This search finds the biaxial strain in the (0001) plane that gives ZnCo (WC type) a Fermi velocity of 2.538 ×10⁵ m/s, within 0.006 ×10⁵ m/s. Each run is a PBE calculation in Quantum ESPRESSO. No setting other than 0, +0.75, +1.5 and +2.25 % can be run.

The search starts at +0.75 %, which gives 2.576 ×10⁵ m/s. Above the target, and with one run the way to go is unclear. The run at +1.5 % gives 2.537 ×10⁵ m/s. The result lies close enough to 2.538 ×10⁵ m/s, within the tolerance, and the search is complete. Exactly 2.538 ×10⁵ m/s would follow at about +1.481 %, by interpolation between the runs.